Sought is a crystal among 9 crystals of four elements whose band gap lies within 0.100 eV of 0.779 eV. Calculations use PBE in the unnamed plane-wave code, one candidate after another.

For each candidate, earlier calculations provide the formation energy:

```
candidate	structure	formation energy (eV/atom)
Li2GeSe2S	Cc	-0.8128
MgAlInO4	R3m	-2.3739
LiInSnO4	Pmc2_1	-1.7021
MnAlCoSi	F-43m	-0.4339
TiNb3C2N2	P-6m2	-0.9413
ZrSiGe2O8	P2/m	-2.1462
YScInN3	Imm2	-1.0389
La2YAlO6	P4/mmm	-3.0558
Ta2SbAsO8	Pnn2	-2.1698
```

To choose the next candidate, use the trend seen earlier for crystals of four elements: those with a higher formation energy mostly have a smaller band gap.

1. First comes LiInSnO4. Its band gap is 1.876 eV.
2. To bring the value down, Li2GeSe2S is taken next, since its formation energy is higher (−0.8128 eV/atom). The result is 1.690 eV.
3. The result lies above the target, so MnAlCoSi, whose formation energy is higher at −0.4339 eV/atom, is tried. It gives 0.000 eV.

Result: no crystal found. From the results so far and the rule that guided the search, the wanted crystal should have a formation energy between −0.8128 eV/atom and −0.4339 eV/atom, yet none of the untried candidates falls in that range. The closest result was that of MnAlCoSi, with 0.000 eV.